Calculations with LDA in the unnamed plane-wave code were made to find at which share of Mn replaced by Zn the volume per atom of MnS (rock salt) would come to 13.531 Å³, with a tolerance of 0.090 Å³. Calculations could be performed at 0, 25, 50, 75 and 100 %, and at these settings alone.

At 50 %, the first calculation yielded 14.870 Å³. The value was too high. Since one run alone did not indicate the direction, a second one followed at 25 %, giving 14.435 Å³. The value had moved the right way but not far enough. The next run was made further along, at 0 %, and gave 13.572 Å³. The result was therefore close enough to the target of 13.531 Å³, and no further runs were made.